**In-plane stress of ReMo2S6 (P3m1) as a function of biaxial strain in the (0001) plane**

For ReMo2S6 (P3m1), the biaxial strain in the (0001) plane is sought that gives an in-plane stress of -2.494 GPa to within 0.500 GPa. Each setting is evaluated with PBE+D3(BJ) in VASP. Calculations are available only at -3, -1.5, +1.5 and +3 %, so the question can be answered only for these settings.

Starting at +3 %, the calculation returns 5.027 GPa. Given that more stretching needs more tensile stress, and that the present value is too high, the setting -1.5 % follows. Its result is -2.360 GPa. The result is close enough to the target value of -2.494 GPa, so the search ends after two runs.